### Adjusting biaxial strain in the (001) plane to reach a given volume per atom in Zr2TiPdSi4 (Pm)

For Zr2TiPdSi4 (Pm), the biaxial strain in the (001) plane giving a volume per atom of 16.205 Å³, within 0.020 Å³, is located through PET-MAD-S 1.6 calculations in UPET. Runs are possible only at -3.6, -2.4, -1.2 and 0 %.

Starting at 0 % gives 16.538 Å³. The current value is too high, and stretching a crystal usually gives it more volume. The search therefore moves to -1.2 %. The result there is 16.361 Å³. The last two runs, joined by a straight line, meet the target at roughly -2.3 %. The next run is at -2.4 %: 16.207 Å³. That meets the target within the tolerance. The search stops here after three runs.